Biaxial strain in the (0001) plane needed for the target band gap of Li4PCl (R-3m)

Goal: the biaxial strain in the (0001) plane at which the band gap of Li4PCl (R-3m) reaches 0.65 eV, within 0.01 eV. Calculations with PBEsol in VASP 6.6.1 answer this. Runs are possible only at -4.5, -3, -1.5 and 0 %.

The first run, at -4.5 %, gives 0.54 eV. Result of the first run: too low, at the end of the range of settings. The search therefore continues on the one remaining side, with -1.5 %, which gives 0.64 eV. The result meets the target of 0.65 eV within tolerance, and the search is complete.